Calculations with GFN1-xTB in tblite tell us at which biaxial strain in the (100) plane the strain normal to the plane of AlGa4InAs2P4 (Cm) equals −0.552 % within 0.100 %. Only the settings -2, -1, +1 and +2 % are available for a run, and the search stays within them.

The first run, at −1 %, gives 0.630 %. The current result is too high. Since a crystal that is stretched in a plane usually gets thinner across it, the next run moves to +2 %, which gives −1.183 %. From a straight line through the last two points, the target lies at about +1.0 %. The nearest setting, +1 %, gives −0.613 %. The search ends here, since the result matches −0.552 % within the tolerance.